Our task is to find the pressure that brings the volume per atom of BeSe (zinc blende) to 14.87 Å³, within 0.10 Å³. Each trial is a calculation with PET-OMAD-S, run in UPET 0.3.1. The available settings are limited to 0, 4, 8 and 12 GPa. Other settings cannot be computed.

The first run, at 0 GPa, gives 16.89 Å³.
Here the result is too high. Since pressure lowers the volume per atom, we can tell where to look rather than guess. The next run uses 4 GPa, and it yields 16.10 Å³.
Following the straight line through the last two runs leads to about 10.2 GPa. So the next run is at 12 GPa, which yields 14.93 Å³.
That value is near enough to the target, so we stop after three runs.